**Target band gap: a search over crystals that contain tin**

The aim is to find, among 8 crystals that contain tin, one with a band gap of 0.7 eV ± 0.1 eV. Candidates are calculated one by one with HSEsol in VASP. The following table gives the volume per atom of every candidate. The values come from earlier calculations.

| candidate | structure | volume per atom (Å³) |
|---|---|---|
| CdSnP2 | I-42d | 24.782 |
| Au3Sn | Fm-3m | 18.501 |
| Zn2GeSnAs4 | I-4 | 23.362 |
| Cd2SnPbP4 | I-4 | 25.434 |
| Pd3Sn | Fm-3m | 15.598 |
| Sn2PbTe3 | P-3m1 | 31.738 |
| ZnSnAs2 | I-42d | 24.629 |
| Cu3Sn | Fm-3m | 13.907 |

Among crystals that contain tin, earlier results link a larger volume per atom to a larger band gap in most cases. We use this to choose.

First candidate: Au3Sn. Result: 0.0 eV. The value is below the target, so we pick a larger volume per atom. Cd2SnPbP4 has 25.434 Å³ and gives 0.7 eV. This crystal is the one that was looked for.